### Tuning the mean nearest-neighbour distance of Ni3PdSi4 (Pm) by strain along [001] under uniaxial stress

This memo records a search for the strain along [001] under uniaxial stress at which Ni3PdSi4 (Pm) reaches a mean nearest-neighbour distance of 2.304 Å, give or take 0.001 Å. All runs use r2SCAN in the unnamed code. Runs are available only at -1.2, 0, +1.2 and +2.4 %.

Starting point: 0 %, with a result of 2.299 Å. It is known that stretching a crystal usually moves its atoms apart. The value I have is too low, so I stepped to +2.4 % on the appropriate side and obtained 2.308 Å. From the last two runs, a linear estimate points to about +1.3 %, so I chose +1.2 % as the nearest available setting. It gives 2.304 Å. That is within tolerance, so I stopped there.

All runs from the steps above appear below in chronological order.

\begin{tabular}{lr}
\hline
strain (\%) & mean nearest-neighbour distance (Å) \\
\hline
0 & 2.299 \\
2.4 & 2.308 \\
1.2 & 2.304 \\
\hline
\end{tabular}